Selecting from crystals that contain tantalum a crystal of given maximum zone-centre phonon frequency without LO shift

The task is to find one of 16 crystals that contain tantalum whose maximum zone-centre phonon frequency without LO shift is 285.4 cm⁻¹, within 20.0 cm⁻¹. The maximum zone-centre phonon frequency without LO shift is obtained from calculations with MACE-MPA-0 in MACE 0.3.16, made for a single candidate at a time.

What is known in advance is the mean atomic mass of each candidate, set out below.

```
candidate           mean atomic mass (u)
TaSbS5 (I4mm)                         66
TaNb5N6 (P3m1)                        61
ScTaSi2O8 (I-4)                       34
TiTaW2 (P4/mmm)                      149
Na2TaNbO6 (P4/mmm)                    42
LaTaPb2O6 (I4/m)                      83
Ta2NbCN2 (Pm)                         82
TaNbB2 (R-3m)                         74
Ta2RuN3 (P3)                          84
MgTaZnRe (F-43m)                     114
Ti2TaAl3Co6 (Pmm2)                    59
Ta4PtSnC4 (P3m1)                     109
TiTaN2 (Imm2)                         64
TaAlCoRu (P4mm)                       92
TaAl3Cu2 (P4mm)                       65
LaTaGe2O6 (C2/m)                      56
```

Earlier results for crystals that contain tantalum show that those with a higher mean atomic mass mostly have a lower maximum zone-centre phonon frequency without LO shift. This guides the choice among the candidates.

A first calculation, for TiTaW2, gives 226.8 cm⁻¹. Being too low, this points towards a lower mean atomic mass. The candidate MgTaZnRe, with a mean atomic mass of 114 u, gives 304.9 cm⁻¹. This is the crystal that was sought, and the search ends here.